Search among crystals that contain manganese for a given volume per atom

Sought among 13 crystals that contain manganese: a volume per atom of 9.80 Å³, within 0.30 Å³. Candidates are calculated one at a time with PBE+U in VASP.

Already known mean atomic mass per candidate:

| candidate | structure | mean atomic mass (u) |
|---|---|---|
| Mn3AsO4F3 | R3 | 33 |
| Li3MnFe3O8 | R-3m | 25 |
| Zr2MnTlF11 | C2/m | 43 |
| MgV2Mn2O8 | Amm2 | 28 |
| Na3MnAgO3 | Cc | 35 |
| SrMnPbO4 | P2_12_12_1 | 59 |
| CaMn2F8 | I422 | 27 |
| Ca4V3MnO13 | R3m | 27 |
| ErMn2F8 | I-42m | 39 |
| MnCu2F6 | P2_1/c | 33 |
| Ti3MnO4F6 | Fm-3m | 27 |
| VMn5Cr6O16 | P1 | 32 |
| KMnAgF4 | P4/mmm | 40 |

Earlier results for crystals that contain manganese show that a higher mean atomic mass mostly goes with a larger volume per atom. This guides the choice of candidates. First candidate: VMn5Cr6O16, 11.41 Å³. The value is above the target, so the next candidate has a lower mean atomic mass. This is Ca4V3MnO13 (27 u), which gives 12.14 Å³. Against the rule of thumb, the result for Ca4V3MnO13 moved away from the target. Mean atomic mass alone does not decide it. Search continues. I need a lower value, so I go to a crystal with a lower mean atomic mass. For Li3MnFe3O8, with 25 u, I get 9.94 Å³. Close enough to 9.80 Å³, so this is the crystal sought.